We have 13 crystals with the fluorite structure and want one whose density of states near the Fermi level is 1.98 states/eV per atom, give or take 0.07 states/eV per atom. The density of states near the Fermi level is calculated with CP2K at the rev-vdW-DF2 level, one crystal at a time.

Before we begin, it helps to look at the volume per atom of each candidate, known from earlier calculations.

```
candidate	volume per atom (Å³)
ScBr2	25.664
ScI2	32.967
SnO2	11.658
LuH2	10.261
ScH2	8.957
TiH2	7.099
LaH2	14.963
CoMo2	15.482
PtGe2	19.043
CoSi2	12.784
ScCl2	21.126
WO2	9.844
ZrH2	9.112
```

A helpful pattern from earlier results on crystals with the fluorite structure is that a larger volume per atom usually comes with a higher density of states near the Fermi level. We follow it when choosing.

1. We begin with TiH2, which gives a density of states near the Fermi level of 0.58 states/eV per atom.
2. That is too low, so we pick a crystal with a larger volume per atom: ScCl2, whose volume per atom is 21.126 Å³. It gives 1.87 states/eV per atom.
3. Too low. Following the rule of thumb, we move to a larger volume per atom and try ScBr2 (25.664 Å³), which gives 1.99 states/eV per atom.

That falls within the tolerance, so the search among the crystals is complete.